The aim is the share of Au replaced by Co at which Au (fcc) has a density of 13.49 g/cm³, to within 0.50 g/cm³. Calculations use MACE-MPA-0 in MACE 0.3.16. Only the settings 0, 25, 50, 75 and 100 % are available for calculation, and no values in between can be run.

First, 75 %: the run gives 12.23 g/cm³.

The value is too low. One run gives no direction, so the next run is at 25 %, giving 16.30 g/cm³.

The last two runs, joined by a straight line, point to about 60 %. At 50 %, the nearest available setting, the result is 14.51 g/cm³.

No setting reaches the target. The neighbouring settings 50 % and 75 % bracket 13.49 g/cm³, but neither result is within the tolerance. The closer one is 50 %, at 14.51 g/cm³, and a straight line between the two results would reach the target at about 61 %.